### The melting point of elemental crystals: a search for a given value

Calculations with PBEsol in VASP 6.6.1 are performed on one candidate at a time to find which of 8 elemental crystals has a melting point of 2764.54 K, within 70.00 K. Melting points come from a machine-learned potential, with a correction to PBEsol.

As a starting point, the Debye temperature of each candidate, as determined in earlier calculations, is shown below.

```
candidate  elastic Debye temperature (K)
Mo (bcc)                          465.59
Sb (R-3m)                         218.59
Cu (fcc)                          374.13
Tc (hcp)                          502.02
Re (hcp)                          403.26
Pd (fcc)                          287.90
Ir (fcc)                          448.55
Os (hcp)                          482.11
```

The choice of candidates was guided by earlier results for elemental crystals, according to which those with a higher Debye temperature mostly show a higher melting point.

Calculation of Ir as the first candidate yields 2578.97 K. This result is too low, so a crystal with a higher Debye temperature is taken next: Mo, with a Debye temperature of 465.59 K. It gives 2788.05 K. The target of 2764.54 K is reached within the tolerance, and the search was completed after two runs with this crystal.